Calculations with r2SCAN+D3(BJ), carried out in GPAW 26.7.0, are used to find the share of Na replaced by Li at which Na2CO3 (C2/m) has an effective electron mass of 0.669 mₑ, to within 0.008 mₑ. All calculations use structures relaxed beforehand with PBEsol. At settings other than 0, 25, 50, 75 and 100 %, no runs could be done.

At 100 %, the first calculation yields 1.727 mₑ. At the outermost setting the first result exceeds the target. The remaining candidates all lie on one side of it, so 50 % follows, with the result 0.684 mₑ. Since the result moved toward the target without reaching it, the next run is made further on, at 25 %. It yields 0.665 mₑ. The result therefore agrees with the target of 0.669 mₑ within the tolerance, and no further run is needed. A value of exactly 0.669 mₑ corresponds, by interpolation, to about 30.3 %.